**Adjusting the biaxial strain in the (0001) plane to set the minimum direct gap of ScZnGaO4 (R3m)**

We want to find the biaxial strain in the (0001) plane at which ScZnGaO4 (R3m) has a minimum direct gap of 2.515 eV, give or take 0.008 eV. The runs use PBEsol in SIESTA 5.4.2. Before these calculations, the structures were relaxed with a different method, r2SCAN. For this question the available settings are -1.2, 0, +1.2 and +2.4 %. Intermediate values cannot be run.

A first run at 0 % yields 2.457 eV. The result lies below the target, but a single run says nothing about the direction. A second run at +1.2 % gives 2.497 eV. We moved in the right direction, but not far enough. The next run is at +2.4 %, further on, and gives 2.536 eV. Settings +1.2 % and +2.4 % bracket the target of 2.515 eV, but neither result lies within the tolerance, and there is no available setting between them. The best we can report is +1.2 %, which gave 2.497 eV. Linear interpolation between the two places the target at about +1.8 %.